Goal: a volume per atom of 24.188 Å³ ± 0.100 Å³ for MgCl2 (CdI2 type), by varying the share of Mg replaced by Cd. Calculations: PBE+D3(BJ), Quantum ESPRESSO. Only the settings 0, 33.3, 66.7 and 100 % are available for runs.

At 33.3 %: 23.176 Å³.

This is too low. To find the direction, a second run at 100 % gives 25.015 Å³.

Drawing a straight line through the last two results gives roughly 70 %. The closest setting, 66.7 %, yields 24.146 Å³.

The target of 24.188 Å³ is met within the tolerance, and the search stops here.